Target: a maximum zone-centre phonon frequency without LO shift of 424 cm⁻¹, within 8 cm⁻¹, from a pool of 10 crystals that contain iridium. Each run covers one candidate, using PET-OMat-S in UPET.

From earlier calculations, the mean nearest-neighbour distance of every candidate is already known:

<table>
<tr><th>candidate</th><th>mean nearest-neighbour distance (Å)</th></tr>
<tr><td>TiAlCoIr (Pmmm)</td><td>2.59</td></tr>
<tr><td>Al5Co3Ir2 (P-6m2)</td><td>2.58</td></tr>
<tr><td>Co4Ir (C2/m)</td><td>2.48</td></tr>
<tr><td>NiIr3Si2Ge2 (Pm)</td><td>2.41</td></tr>
<tr><td>Pd3Ir2 (Immm)</td><td>2.71</td></tr>
<tr><td>YIr2ReSi2 (Cmmm)</td><td>2.57</td></tr>
<tr><td>PtIr3Si3Ge (Pm)</td><td>2.43</td></tr>
<tr><td>NiPd2IrGe2 (P4/nmm)</td><td>2.44</td></tr>
<tr><td>Al4Ni2IrRu (Pmm2)</td><td>2.52</td></tr>
<tr><td>Li3Nb2Ir3B (R3m)</td><td>2.18</td></tr>
</table>

Among crystals that contain iridium, a larger mean nearest-neighbour distance has mostly gone with a lower maximum zone-centre phonon frequency without LO shift in earlier results, and the search uses this as a guide. For TiAlCoIr, the first candidate, the result is 360 cm⁻¹. The value lies below the target. Next is Al4Ni2IrRu, whose mean nearest-neighbour distance of 2.52 Å is smaller, and it gives 372 cm⁻¹. The linear estimate from the last two results is a mean nearest-neighbour distance of about 2.22 Å. Li3Nb2Ir3B, with 2.18 Å, is nearest among those left and gives 713 cm⁻¹. A linear estimate based on the last two results gives a mean nearest-neighbour distance of about 2.47 Å. Of the remaining crystals, Co4Ir is closest at 2.48 Å, and its result is 247 cm⁻¹. A straight line through the last two results puts the target at a mean nearest-neighbour distance of about 2.37 Å. Of the candidates left, NiIr3Si2Ge2 comes nearest with 2.41 Å, and it gives 420 cm⁻¹. With this result, the crystal that was looked for is found after five runs.